Which of 13 antimony-doped crystals has a change in volume per atom of 3.42 %, within 0.10 %? The change in volume per atom is determined for one candidate at a time with the unnamed plane-wave code using PBEsol.

Previous calculations have established the distance to the site's neighbours for each candidate, and the table that follows gathers these results.

| candidate | crystal structure | defect | mean distance to neighbours (Å) |
|---|---|---|---|
| MgS | rock salt | Sb-doped, cell of 54 atoms | 2.762 |
| Al2CuAsSe2 | I-4m2 | Sb-doped, cell of 30 atoms | 2.562 |
| NaTi2BiO6 | R3 | Sb-doped, cell of 40 atoms | 2.024 |
| In3AsP2 | P3m1 | Sb-doped, cell of 24 atoms | 2.749 |
| Pd2Pt2SiGe | Cm | Sb-doped, cell of 36 atoms | 2.637 |
| K2PtCl4 | P4/mmm | Sb-doped, cell of 28 atoms | 2.638 |
| Th2Sn3Bi3 | R-3m | Sb-doped, cell of 32 atoms | 3.395 |
| TaWN2 | Pmm2 | Sb-doped, cell of 32 atoms | 2.383 |
| CuPN2 | I-42d | Sb-doped, cell of 40 atoms | 1.974 |
| SiGeSn2O8 | Imm2 | Sb-doped, cell of 48 atoms | 2.010 |
| Pb2SeS | R-3m | Sb-doped, cell of 28 atoms | 2.850 |
| CoSn2 | I4/mcm | Sb-doped, cell of 24 atoms | 3.124 |
| LiGe2N3 | Cmc2_1 | Sb-doped, cell of 36 atoms | 2.087 |

Earlier results for antimony-doped crystals point to a common trend: where the distance to the site's neighbours is larger, the change in volume per atom is mostly smaller. This relation guided the choice of candidates.

Calculated first, Sb-doped NaTi2BiO6 has a change in volume per atom of 1.88 %.

The value lies below the target, which points to a candidate whose distance to the site's neighbours is smaller. For Sb-doped CuPN2, with 1.974 Å, the result is 3.47 %.

The crystal thus satisfies the requirement, and the search concluded after two runs.